Calculations with MACE-MPA-0+D3(BJ) in MACE are used to find the share of Te replaced by Se at which the lattice parameter b of Bi2Sb2Te3S3 (Cm) equals 4.07 Å to within 0.01 Å. Within this work, runs are possible at 0, 16.7, 66.7, 83.3 and 100 % and at no other settings.

First, 100 % is tried, giving 4.02 Å. Because the opening run already used the outermost setting and came out too low, the search could move in one direction only. The next run used 83.3 %, with the result 4.04 Å. Drawing a straight line through the last two results puts the target at about 58 %, so the next run is at 66.7 %, the nearest setting available. It gives 4.07 Å. Here the tolerance is met, and the search stops after three runs in total.